### How the minimum direct gap of SnSe (single layer) responds to biaxial strain in its plane

We seek the biaxial strain in its plane for which the minimum direct gap of SnSe (single layer) equals 1.906 eV within 0.020 eV. The calculations are done with GLLB-SC using GPAW. The atomic positions and cell shapes were taken from a prior PBE relaxation. Only the settings 0, +0.75, +1.5 and +2.25 % were available for the runs.

The starting point is 0 %. It gives 1.705 eV. Since the first setting lies at one end of the range, a result that is too low leaves only one side open. The search moves to +1.5 %. This run gives 1.910 eV. This value meets the target of 1.906 eV within the tolerance. The search is complete.